To find a maximum gap near the Fermi level of 0.61 eV within 0.02 eV among 11 point defects in crystals that contain tellurium, the candidates are calculated one by one with PBEsol in SIESTA 5.4.2. Earlier calculations provide the distance to the site's neighbours for all candidates. These values are collected below.

```
candidate    crystal structure                      defect  mean distance to neighbours (Å)
Zn4Te2SeS                 P3m1  Cd-doped, cell of 32 atoms                           2.6497
Zn5CdTe6                    Cm                      10% Li                           2.6371
ZnCdTe2                    R3m                    14.3% Mn                           2.7156
Zn2TeS                    P3m1                    6.25% Al                           2.6311
Cd2TeSe                  P-4m2                    12.5% Sb                           2.7409
Zn2Cd2TeSe3               P3m1                    12.5% Al                           2.5299
CdHg6Te5Se2                R3m                      20% Sb                           2.7862
GeSb2Te2S2                   –               25% Sn, sheet                           2.7456
ZnTe                    P6_222                    8.33% Bi                           2.6901
ZnCd2Te3                  P3m1  Hg-doped, cell of 24 atoms                           2.8057
Ge2Sn2Te3Se                 Cm                    8.33% Br                           3.1344
```

Among point defects in crystals that contain tellurium, a larger distance to the site's neighbours mostly goes with a smaller value of maximum gap near the Fermi level, according to earlier results. The search makes use of this. The first candidate is Ge2Sn2Te3Se with 8.33% Br, with a maximum gap near the Fermi level of 0.25 eV. This result is too low, so the next candidate has a smaller distance to the site's neighbours: Hg-doped ZnCd2Te3, with 2.8057 Å. It gives 0.62 eV. The crystal therefore meets the requirement, and no further candidate is examined.